Exercise: which of 12 crystals of space group R3m has an elastic constant C33 of 72 GPa, within 3 GPa? The elastic constant C33 is calculated with LDA in CP2K, one candidate at a time. Below, mean nearest-neighbour distance for each candidate, taken from earlier calculations.

```
candidate   mean nearest-neighbour distance (Å)
BiAsTe2S                                  2.850
GeSe                                      2.635
In2GeTe3S                                 2.785
BiSb3Se6                                  2.837
GaSbTe3                                   2.885
ScInGeTe4                                 2.833
Al3GaBiAs3                                2.468
SbAsSe3                                   2.721
InBiSb2Te6                                3.008
AlInAs2                                   2.479
MoAsBr                                    2.542
ZnCdSeS                                   2.421
```

Earlier results for crystals of space group R3m show mean nearest-neighbour distance and elastic constant C33 mostly moving in opposite directions: a larger mean nearest-neighbour distance, a lower elastic constant C33. The next candidate is chosen accordingly.

Calculating Al3GaBiAs3 first yields an elastic constant C33 of 130 GPa. Since the value is too high, In2GeTe3S follows, its mean nearest-neighbour distance being larger at 2.785 Å. It yields 49 GPa. Linear estimate from the last two results: a mean nearest-neighbour distance of about 2.695 Å. The closest remaining candidate is SbAsSe3, at 2.721 Å. It gives 57 GPa. A linear estimate places the target at about 2.601 Å in mean nearest-neighbour distance. Of the remaining crystals, GeSe (2.635 Å) is nearest. Result: 66 GPa. The last two results, on a straight line, meet the target at a mean nearest-neighbour distance of about 2.578 Å. Nearest among those left: MoAsBr, 2.542 Å, giving 71 GPa. The search ends at MoAsBr, which gives 71 GPa, after five runs.